The band gap of MgTaNbO6 (P4_2nm) depends on the biaxial strain in the (001) plane. The aim is a value of 4.404 eV, within 0.006 eV. The runs use HSE06@PBE in GPAW. A prior relaxation with PBEsol provided the structures for these calculations. Calculations are available only at 0, +0.75, +1.5 and +2.25 %.

The first run is at 0 %. It gives 4.453 eV. A value that is too high came from the first run. That run used a setting at the end of the range. The remaining candidates all lie on one side. +0.75 % comes next. The result is 4.407 eV. At +0.75 % the value of 4.407 eV lies close enough to 4.404 eV. The search stops after two runs.